The question is which of 15 crystals of space group I4/mmm has a bulk modulus of 91 GPa, within 6 GPa. We calculate the bulk modulus one candidate at a time, with PBEsol in VASP.

For each candidate the mean nearest-neighbour distance is known from earlier calculations, and the values are as follows.

```json
[
  {"candidate": "NiPd2Si6", "mean nearest-neighbour distance (Å)": 2.4145},
  {"candidate": "Pb5Se3S2", "mean nearest-neighbour distance (Å)": 2.9674},
  {"candidate": "Ba", "mean nearest-neighbour distance (Å)": 4.2237},
  {"candidate": "Cs2HgF4", "mean nearest-neighbour distance (Å)": 2.4469},
  {"candidate": "TiAl3", "mean nearest-neighbour distance (Å)": 2.6980},
  {"candidate": "ZrPd2Si2", "mean nearest-neighbour distance (Å)": 2.4700},
  {"candidate": "Ba2Sb", "mean nearest-neighbour distance (Å)": 3.5191},
  {"candidate": "CsRbIBr", "mean nearest-neighbour distance (Å)": 3.6934},
  {"candidate": "W2S5O", "mean nearest-neighbour distance (Å)": 2.1692},
  {"candidate": "YAg2", "mean nearest-neighbour distance (Å)": 2.9767},
  {"candidate": "Mg3Pb2As2O2", "mean nearest-neighbour distance (Å)": 2.4603},
  {"candidate": "CaNi2As2", "mean nearest-neighbour distance (Å)": 2.4933},
  {"candidate": "InPd3", "mean nearest-neighbour distance (Å)": 2.7721},
  {"candidate": "TiNb2CN2", "mean nearest-neighbour distance (Å)": 2.1223},
  {"candidate": "AlAu2", "mean nearest-neighbour distance (Å)": 2.7237}
]
```

In earlier results for crystals of space group I4/mmm, the mean nearest-neighbour distance and the bulk modulus mostly move in opposite directions: a larger mean nearest-neighbour distance tends to come with a lower bulk modulus. This informs which candidate we take. Our first choice is TiNb2CN2. The result is 295 GPa. We are above the target, so we move to a larger mean nearest-neighbour distance and take Ba2Sb (3.5191 Å). The result is 25 GPa. If we draw a straight line through the last two results, the target falls at a mean nearest-neighbour distance of roughly 3.1777 Å. The closest candidate left is YAg2, at 2.9767 Å, which yields 88 GPa. The search is complete after three runs, since this crystal meets the requirement.